I ran vdW-DF-C09 in SIESTA 5.4.2 to find the biaxial strain in the (100) plane at which Ni3Sn3Sb (Cm) reaches a mean nearest-neighbour distance of 2.5906 Å. The tolerance was 0.0010 Å. At the moment the only settings I can compute are 0, +0.5, +1 and +1.5 %.

At +1 %, the first result is 2.5988 Å. Right now the value is too high. Since stretching a crystal usually moves its atoms apart, I moved to 0 %. The value there is 2.5829 Å. The linear estimate from the last two runs is about +0.48 %. I used +0.5 %, the closest setting, and got 2.5905 Å. This is close enough to 2.5906 Å. The search ends after three runs.